Calculations with PBEsol in Quantum ESPRESSO 7.5 are used to find the pressure at which ZnGeSeC (I2_12_12_1) has a lattice parameter a of 4.9082 Å, to within 0.0100 Å. Calculations are available for 0, 5, 10 and 20 GPa only.

The search is started at 20 GPa, which gives 4.6234 Å.

The result is too low, and pressure usually shortens the lattice parameters. The next setting is therefore 10 GPa, for which 4.7551 Å is obtained.

Linear estimation from the last two results gives about -1.6 GPa. At 0 GPa, the nearest setting available, 4.9109 Å is obtained.

The target of 4.9082 Å is met within the tolerance, and the search is stopped.